We look for the biaxial strain in the (001) plane that brings the density of GaInN2 (Pmn2_1) to 6.496 g/cm³, with a tolerance of 0.020 g/cm³. Each run uses PBE in VASP 6.6.1. You can run the calculation only at -2, -1, 0, +1 and +2 %.

The first run, at 0 %, gives 6.398 g/cm³.

The current value is too low. From physics we know that stretching a crystal usually lowers its density, so -1 % is the sensible next choice. It yields 6.487 g/cm³.

This lies within the tolerance, so the search stops.